The target is a formation energy of −0.28 eV/atom, with a tolerance of 0.05 eV/atom. There are 12 crystals of space group Fmm2 to choose from. We calculate them one at a time, with PBE in VASP. Before we start, let us look at what is known. Earlier calculations provide the volume per atom of each candidate. The table lists them.

| candidate | volume per atom (Å³) |
|---|---|
| V3GeTe5Se | 20.93 |
| MnCu2SnSe2S2 | 22.37 |
| FeNi2Sn7 | 20.56 |
| Ti4Fe4Ge5Sn2 | 15.50 |
| Al2Ga2AsP3 | 21.51 |
| Ba2Mn5C4 | 13.00 |
| Na3VP2Cl2 | 28.80 |
| VCo2MoSi2 | 14.00 |
| Si3CO8 | 15.74 |
| Sr3Ca5In2Bi2 | 36.88 |
| LuZn8Fe4 | 14.60 |
| Ba2Rh2N3F3 | 19.14 |

Earlier work on crystals of space group Fmm2 gives us a hint. If the volume per atom is larger, the formation energy is mostly lower. We follow this hint when choosing.

Let us begin with Ba2Rh2N3F3. Its formation energy is −1.24 eV/atom. This falls short of the target. Next we look for a smaller volume per atom. We take Ba2Mn5C4, whose volume per atom is 13.00 Å³. It yields 0.18 eV/atom. A linear estimate from the last two results places the target near a volume per atom of 14.99 Å³. The closest remaining candidate is LuZn8Fe4, at 14.60 Å³, giving −0.08 eV/atom. A straight line through the last two results puts the target at a volume per atom of about 15.83 Å³. Of the remaining candidates, Si3CO8 comes nearest (15.74 Å³), and it gives −2.23 eV/atom. The result is below what we want. We turn to Ti4Fe4Ge5Sn2, which has a smaller volume per atom of 15.50 Å³. Its calculation gives −0.29 eV/atom. This is the crystal we were looking for. The search stops here.